**Matching a wanted ionisation energy within films that contain boron**

I looked for a crystal among 9 films that contain boron whose ionisation energy is 6.092 eV to within 0.090 eV, computing one at a time with HSE06@PBE in GPAW 26.7.0. Geometries come from an earlier relaxation with PBE. The band gap of every candidate is already known from previous calculations:

| candidate | crystal structure | film | band gap (eV) |
|---|---|---|---|
| LaBO3(010) | P2_1/m | 5.1 Å | 5.879 |
| InBSbP(11-20) | P3m1 | 3.9 Å | 1.459 |
| GaBAs2(11-20) | R3m | 7.5 Å | 1.277 |
| B3AsP2(110) | – | 10 Å, As at the surface | 1.287 |
| AlBN2(11-20) | R3m | 8.6 Å | 3.817 |
| CaPbB4C4(100) | I422 | 5.4 Å | 1.229 |
| BN(10-10) | wurtzite | 8.9 Å | 5.211 |
| Al5B5P2N8(11-20) | – | 7 Å, P at the surface | 2.782 |
| YInB2N4(010) | Cm | 4.3 Å | 1.698 |

Earlier results for films that contain boron show that a larger band gap mostly goes with a higher ionisation energy, which guides the choice here. First up: InBSbP(11-20), giving 5.469 eV. Too low. A larger band gap should help, so the next candidate is Al5B5P2N8(11-20), with a band gap of 2.782 eV. It gives 6.062 eV. This crystal fits, so the search stops.